We search 10 films with (100) faces for a net spin moment per atom of 0.67 μB, allowing 0.07 μB. The net spin moment per atom of each candidate is computed separately with PBE in VASP. Known values of the density of states near the Fermi level, from earlier calculations, are as follows:

| candidate | crystal structure | film | DOS within 0.2 eV of the Fermi level (states/eV per atom) |
|---|---|---|---|
| MnCoB2(100) | Pmn2_1 | 7.6 Å | 0.5 |
| MgMnGe(100) | P4/nmm | 5.8 Å | 0.7 |
| VWO4(100) | Cmmm | 10.0 Å | 0.4 |
| MnFeNi2(100) | I-4m2 | 7.1 Å | 1.0 |
| NaMnP(100) | P4/nmm | 7.5 Å | 0.6 |
| NaFeAs(100) | – | 8 Å, As at the surface | 0.5 |
| FeCoB2(100) | Pmn2_1 | 6.0 Å | 0.6 |
| Fe2CoNi(100) | Imm2 | 7.4 Å | 0.9 |
| Ni2CuPt(100) | – | 9 Å, Cu at the surface | 1.3 |
| NbVO4(100) | P-42_1m | 9.4 Å | 0.4 |

Earlier results for films with (100) faces show that those with a higher density of states near the Fermi level mostly have a larger net spin moment per atom. This guides the choice of candidates.

1. The first result, for VWO4(100), is 0.28 μB.
2. Too low. The next choice is NaMnP(100), whose density of states near the Fermi level of 0.6 states/eV per atom is higher, and its result is 0.69 μB.

This crystal falls within the tolerance and is therefore the match. The search took two runs.